At which pressure does the volume per atom of W2Se3S (P-3m1) reach 19.340 Å³, within 0.030 Å³? Calculations with PET-OMat-S+D3(BJ) in UPET are used to find out. Only the settings 0, 0.5, 1 and 1.5 GPa can be computed.

The search begins at 1 GPa, which gives 18.997 Å³. It is established that pressure lowers the volume per atom. With the value so far too low, the search continues at 0.5 GPa. The result is 19.166 Å³. A linear estimate from the last two results puts the target near -0.01 GPa. The closest setting available, 0 GPa, gives 19.355 Å³. This is within the tolerance, and the search ends.